The task is to find which of 11 crystals that contain rubidium has a band gap of 3.1 eV, within 0.2 eV. The band gap is calculated for one candidate at a time with G0W0@PBEsol in VASP 6.6.1. The geometries were not relaxed in these calculations but taken from an earlier relaxation with PBEsol. The mean atomic mass of each candidate, known beforehand, is given in the table below.

| candidate | mean atomic mass (u) |
|---|---|
| CsRbClF (P4/mmm) | 68.21 |
| RbLaS2 (R-3m) | 72.12 |
| RbYS2 (R-3m) | 59.62 |
| CsRbTeSe4 (Cm) | 94.55 |
| Rb2InAgF6 (Fm-3m) | 50.76 |
| RbAuSe (Cmcm) | 120.47 |
| Rb2SnBr6 (Fm-3m) | 85.45 |
| RbCl (CsCl type) | 60.46 |
| CsRbSnBr6 (F-43m) | 90.72 |
| RbKTiCl6 (F-43m) | 42.79 |
| RbF (rock salt) | 52.23 |

The choice is guided by a trend seen in earlier results for crystals that contain rubidium: where the mean atomic mass is higher, the band gap is mostly smaller. For RbAuSe, the first candidate, the calculation gave 2.8 eV. Too low. Following the rule of thumb, CsRbTeSe4 was chosen next for its lower mean atomic mass of 94.55 u, and it gave 1.6 eV. The rule of thumb did not hold for CsRbTeSe4, whose result lies further from the target. The mean atomic mass alone is not decisive, so the search proceeds. As the value is too low, the search moved to a lower mean atomic mass, choosing Rb2SnBr6 (85.45 u). The calculation gave 3.0 eV. The result matches the target of 3.1 eV, so this is the crystal that was looked for. The search took three runs.